Which of 10 crystals of space group I4/m has a minimum direct gap of 2.957 eV, give or take 0.070 eV? To answer this, we calculate the minimum direct gap of one candidate after another, using HSE06@PBE in GPAW 26.7.0. Before these calculations, all structures were relaxed with a different method, PBE.

The following table shows the known mean atomic mass of all candidates.

| candidate | mean atomic mass (u) |
|---|---|
| Sr2TaBiO6 | 66 |
| TaPb2BiO6 | 90 |
| PbZrO3 | 69 |
| Ca2TaBiO6 | 57 |
| Ga2Te5 | 111 |
| Ca4ZnO5 | 31 |
| Sr2TaSbO6 | 57 |
| Li6NCl3 | 16 |
| Ba2TaBiO6 | 76 |
| Sr2HfSnO6 | 57 |

For crystals of space group I4/m, earlier results suggest that a higher mean atomic mass mostly goes with a smaller minimum direct gap. This trend helps us decide which candidate to try next.

1. The calculation for PbZrO3, our first candidate, yields 3.516 eV.
2. The result lies above the target. Following the rule of thumb, we pick a crystal whose mean atomic mass is higher, namely TaPb2BiO6 (90 u), and obtain 2.954 eV.

This crystal is therefore the one we were looking for, and the search ends here.